Which of the crystals of space group Pmm2 has the desired bulk modulus?

Calculations with SevenNet-0 in SevenNet 0.13.0 are used to identify which of 11 crystals of space group Pmm2 reaches a bulk modulus of 90.19 GPa, within 5.00 GPa, by taking the candidates one at a time.

Earlier calculations give the volume per atom of each candidate, and these values are listed in the table below.

| candidate | volume per atom (Å³) |
|---|---|
| KScZr2O6 | 14.70 |
| Fe3Co4Pd4Pt | 13.23 |
| MnCoNiPd | 12.61 |
| ZrTiW2Si4 | 15.76 |
| MgZnHg2Te4 | 34.35 |
| YZrHf2 | 24.64 |
| Fe2Ni2AuPt3 | 13.77 |
| VW2MoC4 | 10.21 |
| Ni3Cu3Sn2 | 13.51 |
| MgHf2Ti | 21.00 |
| TaNbP2 | 16.08 |

Earlier results for crystals of space group Pmm2 show that those with a larger volume per atom mostly have a lower bulk modulus. This trend guides the choice of which candidate to try next.

We start with MgZnHg2Te4, for which the calculation gives 36.88 GPa. That result is too low, so a crystal with a smaller volume per atom comes next: YZrHf2, whose volume per atom is 24.64 Å³. It gives 80.50 GPa. The linear estimate based on the two most recent results is a volume per atom of about 22.48 Å³. MgHf2Ti comes closest among the remaining crystals, at 21.00 Å³, and gives 86.76 GPa. With that, the search is over, since this crystal matches the target within the tolerance after three runs.